# Finding the pressure that gives CuGe3Te4 (Cmmm) a chosen mean nearest-neighbour distance

The mean nearest-neighbour distance of CuGe3Te4 (Cmmm) is to be brought to 2.88 Å, within 0.01 Å, by choosing the pressure. PET-MAD-S 1.6 calculations in UPET 0.3.1 are used. The possible settings are 0, 2, 4, 6 and 8 GPa. Values between them were not calculated.

The first run is made at 2 GPa. The result is 2.85 Å. So far the value was too low. The search moved to 0 GPa because pressure usually brings the atoms closer together. This run gave 2.88 Å. The result lies within the tolerance. No further runs were needed.